Among 12 crystals that contain mercury, a crystal with an effective hole mass of 0.26 mₑ within 0.01 mₑ is sought. The candidates are calculated one after another with PBEsol in GPAW.

The following table lists the candidates together with their band gap, taken from earlier calculations.

```
candidate             band gap (eV)
Zn2HgS3 (I-4m2)                 0.9
MgHgS2 (P-4m2)                  1.1
Mg4ZnHgO6 (P-3m1)               1.2
Zn2HgTe3 (P3m1)                 0.3
Cd5HgS6 (P3m1)                  0.6
Cd4HgS5 (Imm2)                  0.6
Ag2HgGeS4 (I-4)                 0.3
Cd5HgSeS5 (P3m1)                0.4
Ga2HgS4 (Ama2)                  0.6
Sc2Hg3Sb4 (P-43m)               0.4
MgZn2HgS4 (P3m1)                1.0
MgCd4Hg3Se4S4 (P3m1)            0.3
```

In earlier results for crystals that contain mercury, crystals with a larger band gap were mostly found to have a larger effective hole mass, and this was taken into account in choosing the next candidate.

The search is begun with MgZn2HgS4, giving 0.42 mₑ. To lower the result, a crystal with a smaller band gap is selected: Zn2HgS3 (0.9 eV). Its calculation yields 0.25 mₑ. This crystal is therefore the one that was sought, and the search was concluded after two runs.